Question: which of 12 crystals of space group R3m reaches a minimum direct gap of 0.95 eV, within 0.05 eV? I answer it one calculation at a time, with PBE+D3(BJ) in Quantum ESPRESSO. The volume per atom of every candidate is already known from earlier calculations. I list them here.

```
candidate  volume per atom (Å³)
KS3Cl                    28.090
Ga4Se3S                  23.555
Mg2SbI                   34.914
Zn2AsI                   26.818
RbO3F                    20.178
HgPbSe2                  31.877
GaBP2                    15.624
Cd2TeSe                  31.241
CdZnS2                   22.063
GaBSbP                   19.029
GaSe                     24.339
InBi2SbS6                24.123
```

For crystals of space group R3m, I know from earlier results that the minimum direct gap is mostly smaller when the volume per atom is larger. I pick candidates accordingly.

Starting with InBi2SbS6: 0.62 eV. Below target. The next choice is RbO3F, with a smaller volume per atom of 20.178 Å³, giving 2.27 eV. Linear estimate: the target lies near a volume per atom of 23.334 Å³. The closest remaining candidate is Ga4Se3S (23.555 Å³), which gives 0.92 eV. Ga4Se3S meets the target with 0.92 eV.